Selection of a crystal from crystals of three elements by its Young's modulus

Target: a Young's modulus of 383.71 GPa, within 10.00 GPa. Candidates: 14 crystals of three elements. Each is calculated in turn with PET-OMAD-S in UPET.

Input data: the volume per atom of each candidate, from earlier calculations.

| candidate | structure | volume per atom (Å³) |
|---|---|---|
| CrWO6 | P4/mbm | 12.2 |
| Li2CdIr | F-43m | 15.0 |
| Si8Ge3Sn | C2 | 21.6 |
| Ti3AlN4 | Pm-3m | 9.2 |
| Mg3CdTe4 | Pm | 33.6 |
| Zr3VC4 | Cmmm | 11.7 |
| Ta2NbC3 | Immm | 11.0 |
| SrCa3O4 | Pm-3m | 14.4 |
| Ti7MoN8 | P2/m | 9.3 |
| Ga4InP5 | Imm2 | 21.1 |
| Sc5AlN6 | Cm | 12.6 |
| Al4Ni3Rh | Im-3m | 12.2 |
| ZrSO | P2_13 | 15.2 |
| WMoO4 | Cmmm | 10.9 |

Guide for the search: earlier results for crystals of three elements. In these, the Young's modulus is mostly lower where the volume per atom is larger.

1. The search starts with Mg3CdTe4. The calculated Young's modulus is 31.74 GPa.
2. The value lies below the target. So the next candidate should have a smaller volume per atom. ZrSO is chosen, at 15.2 Å³. Its result is 137.85 GPa.
3. Since the value is too low, Ti7MoN8 follows. Its volume per atom of 9.3 Å³ is smaller. The calculation gives 379.66 GPa.

The condition is fulfilled by this crystal. No further candidates are examined.